Using PBEsol in VASP, we determine at which biaxial strain in the (100) plane the refractive index at 193 nm of TaP (I4_1md) comes to 2.60, within 0.01. Keep in mind that runs exist only for -3, -1.5, 0, +1.5 and +3 %, so the answer must be one of these settings.

The search starts at 0 %, and the value there is 2.47. This is too low, and with only one run it is not yet clear which way to go. A second run is therefore made at +1.5 %, giving 2.46.

The direction was wrong. A run on the opposite side, at -1.5 %, gives 2.57. A linear estimate from the last two results puts the target near -2.3 %. We run the closest available setting, -3 %, and obtain 2.60. That result is close enough to the target of 2.60, and no further runs are needed.